Finding the strain along [100] under uniaxial stress that gives Ba2ScTaO6 (Pmm2) the wanted mean nearest-neighbour distance

Let's find, for Ba2ScTaO6 (Pmm2), the strain along [100] under uniaxial stress at which the mean nearest-neighbour distance is 2.1817 Å, allowing 0.0010 Å either way. The calculations are done with PBE in GPAW. Before guessing, remember that the setting can only be -3, -1.5, 0, +1.5 and +3 %, because those are the runs we are able to do.

Our first run is at -3 %, and it returns 2.1499 Å. With the value too low, and given that stretching a crystal usually moves its atoms apart, the next setting to try is -1.5 %. It gives 2.1633 Å. Put a straight line through the last two results and it crosses the target around +0.6 %. The closest setting on offer is 0 %, which gives 2.1756 Å. Since the step was in the right direction but too small, +1.5 % is next, and it gives 2.1790 Å. A straight line through the last two runs hits the target at about +2.7 %. The nearest available setting is +3 %, and there we get 2.1815 Å. Here the result is inside the tolerance, and the search is done after five runs.